Here the question is which of 8 crystals that contain antimony gives a density of states near the Fermi level of 0.60 states/eV per atom. A deviation of 0.01 states/eV per atom is allowed. The density of states near the Fermi level is calculated candidate by candidate, using AM05 in Quantum ESPRESSO. The structures came from an earlier relaxation. That relaxation used r2SCAN.

The mean atomic mass is already available for all candidates. The table gives it.

| candidate | mean atomic mass (u) |
|---|---|
| GaInSbP (P4mm) | 84.3 |
| GaInSbAs (P4mm) | 95.3 |
| Sr2Ti2Sb2OF2 (I4/mmm) | 63.2 |
| TiRuSb2O6 (C2/m) | 48.8 |
| AlGa4Sb3N2 (R3m) | 69.9 |
| GaIn4Sb4As (R-3m) | 109.1 |
| Nb3Sb (Pm-3n) | 100.1 |
| MnFeSb (P-62m) | 77.5 |

Earlier results cover crystals that contain antimony. In them, the density of states near the Fermi level is mostly higher where the mean atomic mass is higher. This helps decide which candidate to try. First comes GaInSbP. Its result is 0.36 states/eV per atom. This lies below the target. A higher mean atomic mass should help. GaIn4Sb4As is taken next, with a mean atomic mass of 109.1 u. The result is 0.60 states/eV per atom. The value lies within the tolerance. The crystal we wanted has been found.